At which biaxial strain in the (001) plane does the volume per atom of Al2Ru (I4/mmm) come to 14.274 Å³, within 0.020 Å³? I settle this with optB88-vdW calculations in SIESTA. The set of settings I can compute is fixed to -1, -0.5, 0, +0.5 and +1 %, and no other setting can be checked.

The first run, at -0.5 %, gives 14.191 Å³. The result so far is too low. Since stretching a crystal usually gives it more volume, I move to +0.5 %, which gives 14.366 Å³. From a straight line through the last two results, I expect the target near -0.03 %. At 0 %, the nearest setting I can use, the result is 14.276 Å³. The result lies within the tolerance. I end the search after three runs.